I wanted to find which of 14 crystals that contain selenium has a band gap of 2.9 eV, within 0.1 eV, calculating the band gap for one candidate at a time with mBJ in VASP. The geometries come from a prior relaxation with PBEsol. I list the candidates with their mean atomic mass, which was available before the search.

| candidate | structure | mean atomic mass (u) |
|---|---|---|
| NaFeSe2 | P4_12_12 | 59 |
| MgCd3Se4 | P-43m | 85 |
| Zn2Hg4Te3Se2S | Pm | 125 |
| In4Te2SeS | Fmm2 | 103 |
| ZnSe | zinc blende | 72 |
| Cd3TeSeS | P3m1 | 96 |
| CdSe2O5 | C2/c | 44 |
| CdPb3Se3S | R3m | 125 |
| Te5Se | P1 | 119 |
| Mg6Cd2Se3S5 | P3m1 | 48 |
| HgSn3Te3Se | Amm2 | 127 |
| MgZn4Se4S | Imm2 | 63 |
| Na2Sb2TeSe3 | Pm | 82 |
| NaAsTeSe | P3m1 | 76 |

To choose among the candidates, I rely on earlier results for crystals that contain selenium, which show that those with a higher mean atomic mass mostly have a smaller band gap. I started with MgZn4Se4S and obtained 3.1 eV. The result is above the target. Next came ZnSe, with a higher mean atomic mass of 72 u, which gave 2.9 eV. With this result inside the tolerance, I have found the crystal, after two runs.